Finding the strain along [010] under uniaxial stress that gives ZrSnSe2S2 (C2) the wanted minimum direct gap

I am searching for the strain along [010] under uniaxial stress that brings the minimum direct gap of ZrSnSe2S2 (C2) to 2.81 eV, within 0.01 eV. Each run is a PBE0@PBE calculation in GPAW. I used structures relaxed beforehand with PBE. I can only run the calculations at -3, -1.5, 0, +1.5 and +3 %.

First setting tried: +3 %. Result: 2.70 eV. My starting point was already at the end of the range, and the result there was too low. That leaves only one direction to go, so the next run was +1.5 %, which gave 2.74 eV. Drawing a straight line through the last two points puts the target near -1.1 %. At -1.5 %, the nearest available, the result is 2.80 eV. This is within tolerance, so the search ends after three runs.

Below is each run I described above, listed in the order of running.

```
strain (%),minimum direct gap (eV)
3,2.70
1.5,2.74
-1.5,2.80
```